**Searching crystals that contain arsenic for a given density of states near the Fermi level**

The workflow calculates the density of states near the Fermi level of 12 crystals that contain arsenic, one at a time. It stops when a result lies within 0.020 states/eV per atom of 0.524 states/eV per atom. The calculations use PBE+D3(BJ) in the unnamed plane-wave code.

The table below gives the known volume per atom of each candidate. The values are taken from earlier calculations.

```
candidate          volume per atom (Å³)
TaWAs2Cl2 (P-6m2)                  18.4
YAsTe2Se2 (P-6m2)                  26.9
Sb4As3Br3 (C2/m)                   27.7
TaAsCl (R3m)                       19.3
ScTaAs2Cl2 (P2/m)                  20.4
Hg2AsCl (R3m)                      30.4
As4P3I3 (Cm)                       26.3
Hg2AsBr (R3m)                      31.8
VAsSe2S2 (P3m1)                    19.3
Ga2CdAs2 (Cmmm)                    20.5
SiPbAs2 (R3m)                      28.3
Hg2AsI (R3m)                       33.8
```

For crystals that contain arsenic, earlier results show a trend. Where the volume per atom is larger, the density of states near the Fermi level is mostly lower. The choice of candidates follows this trend. The first candidate is ScTaAs2Cl2. Its density of states near the Fermi level comes out as 0.397 states/eV per atom. This result is too low. The next candidate therefore has a smaller volume per atom. It is TaWAs2Cl2, with a volume per atom of 18.4 Å³. Its result is 0.543 states/eV per atom. This crystal meets the tolerance. The search among candidates is complete.